Finding the share of Zn replaced by Cd at which MgZn2O3 (Cm) reaches a given lattice parameter b

We wish to determine the share of Zn replaced by Cd for which MgZn2O3 (Cm) has a lattice parameter b of 3.3808 Å, allowing a tolerance of 0.0100 Å. Each trial is a calculation with SevenNet-0, carried out in SevenNet. The admissible settings for a run are 0, 25, 50, 75 and 100 %. No other values can be treated.

We begin at 100 %, which yields 3.5194 Å.

The first run was made at the extreme setting, and the value obtained is too high. Only settings on one side remain, so 75 % is taken next. It gives 3.4599 Å.

A linear estimate from the last two results places the target near 42 %. We therefore run at 50 %, the nearest setting available, and obtain 3.3994 Å.

The change was in the right sense but too small. The next run is therefore made further on, at 25 %, and gives 3.3514 Å.

Between the neighbouring settings 25 % and 50 % the result passes through the target value 3.3808 Å, but neither setting brings it within the tolerance. The best available choice is 50 %, which gives 3.3994 Å. A linear estimate between the two results places the target near 40 %.